Here the task is to tune the pressure until the mean nearest-neighbour distance of Hg3S2Cl2 (I2_13) is 2.5385 Å, within 0.0020 Å. The runs are done with r2SCAN in the unnamed code. The available runs cover 0, 1, 2 and 4 GPa, and no other settings.

We start at 4 GPa and get 2.5240 Å. We move to 1 GPa, since the value so far is too low and pressure usually brings the atoms closer together. This run gives 2.5493 Å. A straight line through the last two runs reaches the target at about 2.3 GPa. The nearest available setting is 2 GPa, which gives 2.5390 Å. This is within the tolerance, so the search ends here.